The target was an electron affinity of 3.28 eV, with a tolerance of 0.08 eV, and the candidates were 8 films that contain sodium. Each run used PBE0@PBE in GPAW and covered a single candidate. All crystal structures had been relaxed beforehand with r2SCAN. Before the search, we gathered the band gap of each candidate from earlier calculations:

```
candidate	crystal structure	film	band gap (eV)
NaIO4(001)	I4_1/a	11.7 Å	5.073
NaNbO3(11-20)	R3c	8.2 Å	5.493
NaSnP(11-20)	P6_3mc	9.8 Å	1.223
Na3BrCl2(110)	I4/mmm	5.7 Å	6.740
NaNO2(010)	Imm2	13.6 Å	4.635
NaInSe2(11-20)	R-3m	9.9 Å	2.563
NaCl(001)	rock salt	5.6 Å	7.155
Na2PtH6(110)	Fm-3m	10.2 Å	5.401
```

For films that contain sodium, earlier results indicated that a larger band gap mostly went with a smaller electron affinity. We used this to choose among the candidates.

The first candidate was Na2PtH6(110), whose electron affinity came out as 1.95 eV.

The value lay below the target, so the search moved to a smaller band gap. For NaInSe2(11-20), with 2.563 eV, the calculation gave 3.38 eV.

The last value exceeded the target, so NaNO2(010), with its larger band gap of 4.635 eV, was calculated next, giving 3.32 eV.

With the value inside the tolerance around the target of 3.28 eV, this crystal was the answer, found after three runs.